Finding the biaxial strain in the (001) plane that gives SrS (rock salt) a chosen strain normal to the plane

We seek the biaxial strain in the (001) plane at which SrS (rock salt) has a strain normal to the plane of -0.223 %, to within 0.040 %, and we use PBEsol in VASP 6.6.1 to find it. Our calculations admit no settings other than -1.5, -0.75, +0.75 and +1.5 %.

At +1.5 %, the starting point, the calculation yields -0.443 %. So far the value is too low. Given that a crystal that is stretched in a plane usually gets thinner across it, the search turns to -0.75 %, where the calculation yields 0.226 %. Drawing a straight line through the last two results, we expect the target at about +0.76 %. The nearest setting we can use is +0.75 %, which yields -0.224 %. This lies within the tolerance, and the search ends after three runs.